**The biaxial strain in the (001) plane that gives Rb2S (antifluorite) a chosen minimum direct gap**

At which biaxial strain in the (001) plane does Rb2S (antifluorite) have a minimum direct gap of 2.34 eV, to within 0.01 eV? We address this with PBE calculations in VASP. Only the settings -3, -2, -1 and 0 % were available for the runs.

At -3 %, the calculation yields 2.42 eV.

Since the first setting lies at one end of the range, a result that is too high leaves only one side open. The search moves to -1 %. This run gives 2.34 eV. The result falls within the tolerance. In total, the search took two runs.